# Screening crystals that contain indium for a target band gap

Which of 12 crystals that contain indium reaches a band gap of 0.293 eV, within 0.060 eV? To answer this, I computed the band gap of one candidate at a time with LDA in GPAW 26.7.0. Before these calculations, I had relaxed all structures with r2SCAN.

I list below the mean atomic mass of each candidate, which is known in advance.

```
candidate       structure  mean atomic mass (u)
In4AuPd            P4/mmm                   127
AlGa2In2Sb5          Imm2                   100
Al3GaIn2Sb2As4         Cm                    77
GaIn3P4                Cm                    67
CaAlInTe2S2            C2                    72
In2HgTe4             Aem2                   134
AlGaIn4As3P3           Cm                    73
Al4In2As3P3            Cm                    55
InCu2Au            P4/mmm                   110
GaIn2Bi2P           I-4m2                   125
Mg10InTl               C2                    47
YSc2InN4             Pmm2                    44
```

I chose candidates using a trend seen in earlier results for crystals that contain indium: those with a higher mean atomic mass mostly have a smaller band gap.

My first calculation was for AlGa2In2Sb5, giving 0.000 eV. This is too low, so I turned to a crystal with a lower mean atomic mass: Al3GaIn2Sb2As4, whose mean atomic mass is 77 u. It gave 0.331 eV. This agrees with 0.293 eV within the tolerance, so no further candidates needed to be examined.